### Al2InN3 (P3m1): finding the thickness of a film with (11-20) faces that gives the wanted electron affinity

We want the electron affinity of Al2InN3 (P3m1) to be 4.117 eV, give or take 0.002 eV. The setting we change is the thickness of a film with (11-20) faces. Each run is a PBE calculation in VASP 6.6.1. Pick from 4.9, 6.5, 8.1 and 9.8 Å. Those are the only settings we can run.

The first run, at 4.9 Å, gives 4.228 eV. The first run sat at one end of the settings, and the value was too high. There is nowhere to go but the other way. So the next run uses 6.5 Å, which gives 4.118 eV. Good, that is within the tolerance. No more runs are needed.